### Selecting from films with (0001) faces that contain lead by density of states near the Fermi level

The task: find one of 9 films with (0001) faces that contain lead whose density of states near the Fermi level is 0.50 states/eV per atom, within 0.03 states/eV per atom. We calculate candidates one by one with PBEsol in VASP. For each candidate, earlier calculations provide the mean nearest-neighbour distance. We list these values below.

| candidate | crystal structure | film | mean nearest-neighbour distance (Å) |
|---|---|---|---|
| Pb3Sb2(0001) | – | 15 Å, Sb at the surface | 3.307 |
| Ti6AlPb(0001) | – | 10 Å, Al at the surface | 2.747 |
| Ti3Pb(0001) | P6_3/mmc | 7.1 Å | 2.848 |
| Ge2Pb3(0001) | – | 15 Å, Ge at the surface | 3.119 |
| Ti6SnPb(0001) | – | 10 Å, Sn at the surface | 2.782 |
| Ti6InPb(0001) | – | 10 Å, In at the surface | 2.785 |
| WPb2(0001) | P6_222 | 7.6 Å | 2.877 |
| Pb(0001) | hcp | 17.9 Å | 3.417 |
| Sn2Pb3(0001) | – | 15 Å, Sn at the surface | 3.341 |

Earlier data on films with (0001) faces that contain lead show a trend. Those with a larger mean nearest-neighbour distance mostly have a lower density of states near the Fermi level. We let this trend guide the search.

First we calculate Pb3Sb2(0001). We get 0.63 states/eV per atom.

The result lies above the target. The next candidate needs a larger mean nearest-neighbour distance. We take Sn2Pb3(0001) (3.341 Å) and get 0.64 states/eV per atom.

Here the guide does not hold. Sn2Pb3(0001) moves away from the target, so the mean nearest-neighbour distance is not the whole story. We go on. We need a lower value, so we move to a larger mean nearest-neighbour distance. Pb(0001) has 3.417 Å and gives 0.50 states/eV per atom.

This crystal meets the target. No further calculation is needed.